For YSc2GaN4 (Cm), the pressure is varied until the density is 5.82 g/cm³ within 0.02 g/cm³. Each run is a PBEsol calculation in VASP. We can run at 0, 4, 8, 12 and 16 GPa, nothing in between.

A first calculation at 0 GPa yields 5.41 g/cm³. Current result too low, and pressure raises the density, so the search moves to 4 GPa. Result: 5.52 g/cm³. Following a straight line through the last two runs, about 14.9 GPa should hit the target. At 16 GPa, the nearest setting available, the result is 5.83 g/cm³. This is within the tolerance, so the search ends.